**Share of Ga replaced by In as a control parameter for the volume per atom of GaAlN2 (Cm)**

Calculations with PBE in VASP 6.6.1 are used to find the share of Ga replaced by In at which the volume per atom of GaAlN2 (Cm) is 13.2 Å³, within 0.1 Å³. The available runs are restricted to 0, 25, 50, 75 and 100 %, and no intermediate settings can be computed.

The first run, at 75 %, gives 12.7 Å³. As the result is too low and its dependence on the setting is not yet known, a second run follows at 100 %, which yields 13.1 Å³. This value meets the target of 13.2 Å³ within the tolerance, and no further run is needed.